Calculations with WC in GPAW determine the biaxial strain in the (100) plane at which the minimum direct gap of Ge2Bi2Te5 (Cm) comes to 0.351 eV, within 0.005 eV. Before these calculations, each structure was relaxed with HSE06. Settings other than -0.8, 0, +0.8 and +1.6 % are not available.

The first run, at 0 %, gives 0.334 eV.

This is too low, and one run does not show which way to go, so a second run follows at -0.8 %. It gives 0.361 eV.

Between the neighbouring settings -0.8 % and 0 %, the results pass the target 0.351 eV without either coming within the tolerance. Setting -0.8 % comes closest, with 0.361 eV. By linear interpolation the target would be reached at about -0.50 %.